To find, among 9 crystals of space group C2/m, the one with a band gap of 5.48 eV, within 0.10 eV, I calculated the candidates one by one using HSE06 in VASP 6.6.1. The geometries come from an earlier relaxation with r2SCAN, not from these calculations. Below is a table of the candidates with their mean atomic mass, known in advance.

```
candidate   mean atomic mass (u)
YSc2Al2N5                   30.3
ZrPtSn2Se8                  96.3
Sc2O3                       27.6
Sn2Pb3Se5                  125.4
AlInO3                      38.0
CrP2                        38.0
Cd8Se5S3                    86.9
Mg2TaN3                     45.3
NbCuSe3                     78.7
```

For crystals of space group C2/m, earlier results show the mean atomic mass and band gap mostly move in opposite directions: where the mean atomic mass is higher, the band gap is mostly smaller. That guided the choice.

The search began with ZrPtSn2Se8, at 0.71 eV. This was too low, which called for a lower mean atomic mass. I chose Sc2O3 at 27.6 u, and the result was 5.55 eV. This is therefore the crystal the search was meant to find, reached after two runs.